### Finding the biaxial strain in the (001) plane that gives Na2S (antifluorite) a chosen volume per atom

This search looks for the biaxial strain in the (001) plane that gives Na2S (antifluorite) a volume per atom of 22.935 Å³, to within 0.020 Å³. Each run is a PBE+D3(BJ) calculation in CP2K. The possible settings are -0.5, 0, +0.5 and +1 %. Values between them were not calculated.

At 0 %, the first result is 22.627 Å³.

So far the value was too low. The search moved to +1 % because stretching a crystal usually gives it more volume. This run gave 22.945 Å³.

The result lies within the tolerance. No further runs were needed.